**Screening crystals of space group Imm2 for formation energy**

Which of 17 crystals of space group Imm2 has a formation energy of −0.782 eV/atom, to within 0.060 eV/atom? The formation energy is obtained candidate by candidate from r2SCAN calculations in VASP. Each candidate's mean nearest-neighbour distance has been determined in earlier calculations. The values are as follows.

| candidate | mean nearest-neighbour distance (Å) |
|---|---|
| Al2InSb2As | 2.564 |
| Al5P4N | 2.184 |
| CoNi3RuSi10 | 2.320 |
| YGa3InN5 | 2.144 |
| Ge2N2O | 1.803 |
| CoNiMoSi6 | 2.329 |
| SrSi6N8 | 1.776 |
| Zn3Te2Se | 2.523 |
| Al3AsPN | 2.183 |
| LuTaO4 | 1.993 |
| Hf2Al3C2N3 | 2.113 |
| Sb3N5 | 2.017 |
| Al4GaP4N | 2.187 |
| Co3PdRuSi10 | 2.310 |
| Co2Ni2PdSi10 | 2.303 |
| Si2Ge3Sn | 2.432 |
| TiVMoN3 | 2.066 |

The choice of candidates rests on a trend seen in earlier results for crystals of space group Imm2, where a larger mean nearest-neighbour distance mostly comes with a higher formation energy.

1. The initial calculation, for LuTaO4, yields −3.421 eV/atom.
2. The value lies below the target. The search therefore moves to Al2InSb2As, with a larger mean nearest-neighbour distance of 2.564 Å, and obtains −0.336 eV/atom.
3. Joining the two latest results by a straight line gives a mean nearest-neighbour distance of roughly 2.481 Å for the target. Among those left, Zn3Te2Se (2.523 Å) is nearest, and its result is −0.646 eV/atom.
4. Since the result is too high, CoNiMoSi6 is chosen next for its smaller mean nearest-neighbour distance (2.329 Å). Its calculation yields −0.212 eV/atom.
5. The result for CoNiMoSi6 moved away from the target, contrary to the rule of thumb, so the mean nearest-neighbour distance does not determine the outcome alone. The search continues. Since the result is too high, Al3AsPN is chosen next for its smaller mean nearest-neighbour distance (2.183 Å). Its calculation yields −0.725 eV/atom.

This crystal is therefore the one sought, and the search ends.